**Search over biaxial strain in the (001) plane for a target volume per atom in Ge5Sn3C2 (Imm2)**

This search looks for the biaxial strain in the (001) plane at which Ge5Sn3C2 (Imm2) has a volume per atom of 21.08 Å³, within 0.05 Å³. Each run uses MACE-MPA-0 in MACE 0.3.16. Runs are available only at -3, -1.5, 0, +1.5 and +3 %.

The search starts at +3 %. The result is 21.84 Å³. So far the result is too high. Because stretching a crystal usually gives it more volume, the search moved to +1.5 %. That run gave 21.59 Å³. From a straight line through the last two runs, the target lies at about -1.6 %. At -1.5 %, the nearest setting, the result is 21.11 Å³. This value lies close enough to the target of 21.08 Å³. The search is complete.